Choice of biaxial strain in the (0001) plane for a required band gap in Zn2NiO3 (P-3m1)

We need the biaxial strain in the (0001) plane that brings the band gap of Zn2NiO3 (P-3m1) to 0.612 eV, within 0.007 eV. Runs are made with PBE in FLEUR. Runs are possible at -3, -2, -1 and 0 % only.

At 0 %, the first calculation gives 0.570 eV.

Too low on the first run, which used an end setting. The remaining settings all lie on one side. Next: -1 %. Result: 0.615 eV.

That meets the target of 0.612 eV within the tolerance. No further runs are needed.